### Selection of a crystal from crystals that contain selenium by its volume per atom

Which of 9 crystals that contain selenium has a volume per atom of 24.829 Å³, within 0.300 Å³? This was determined by calculating the volume per atom of one candidate at a time in GPAW 26.7.0 with PBEsol.

The following table lists the mean atomic mass of the candidates, which is known beforehand.

```
candidate	mean atomic mass (u)
Zn3Te2Se (C222)	88.39
YBi3Se4 (Pm-3m)	128.97
Pb5Se3S2 (C2/m)	133.70
CsAuSe (Cmcm)	136.28
Cu2GePbSe4 (I-4)	90.35
ZnCr2Se4 (spinel)	69.32
Ca2SeO (P4/mmm)	43.78
Mg3PbSe2S2 (Cmmm)	62.77
Rb2Li2SeS (Pmm2)	49.31
```

For crystals that contain selenium, earlier results show that a higher mean atomic mass mostly goes with a larger volume per atom. This was used to guide the choice.

1. A first calculation for Pb5Se3S2 yields 27.186 Å³.
2. As the result is above the target, YBi3Se4 was chosen next for its lower mean atomic mass (128.97 u). This gives 27.151 Å³.
3. This is too high, so a crystal with a lower mean atomic mass is taken next: Cu2GePbSe4, with a mean atomic mass of 90.35 u. It gives 24.799 Å³.

With the target of 24.829 Å³ matched within tolerance, the search ends at this crystal after three runs.